# CuI (wurtzite): the pressure that gives a chosen width of the top valence band

This search looks for the pressure that gives CuI (wurtzite) a width of the top valence band of 1.38 eV, within 0.03 eV. All runs use PBEsol in the unnamed code. The available settings are -2, -1, 0, 0.3, 0.7, 1.5, 3, 5, 7.5 and 10 GPa. No others can be run.

The first run is at 0 GPa. It gives 1.46 eV. This is too high. One run does not show which way to go, so a second run is made at -2 GPa. It gives 1.31 eV.

By a straight line through the last two results, the target lies near -1.07 GPa. -1 GPa is the closest setting available. It yields 1.39 eV. The target was 1.38 eV. This result is within the tolerance. No further runs are needed.

Below is the full list of runs, kept in the order they were made.

| pressure (GPa) | top valence band width (eV) |
|---|---|
| 0 | 1.46 |
| -2 | 1.31 |
| -1 | 1.39 |